We have 13 crystals of space group Pmn2_1. We want one with a mean nearest-neighbour distance of 1.98 Å, give or take 0.02 Å. Each candidate is calculated separately with PET-OMat-S in UPET 0.3.1.

We do know the mean atomic mass of every candidate. The table lists it:

```
candidate   mean atomic mass (u)
Ag3AsS4                     65.8
CoAgSi2                     55.7
ScNbGe2                     70.8
CuAgAs2Se2                  79.9
Co2TeC                      64.4
GaCoAgSb                    89.6
AlAgSe2                     73.2
AlSbAs2                     74.6
MgCoO2                      28.8
FeCoB2                      34.1
VWC                         82.3
ZrTiPt2Si2                  97.6
MgZnSe2                     61.9
```

Among crystals of space group Pmn2_1, earlier results link the two properties. A higher mean atomic mass mostly comes with a larger mean nearest-neighbour distance. That guides the next choice.

The search begins with ScNbGe2. Its mean nearest-neighbour distance is 2.66 Å. Too high. We move to MgCoO2, whose mean atomic mass is lower at 28.8 u. That gives 1.99 Å. That is close enough to the target. This crystal is the one, and it took two runs to find.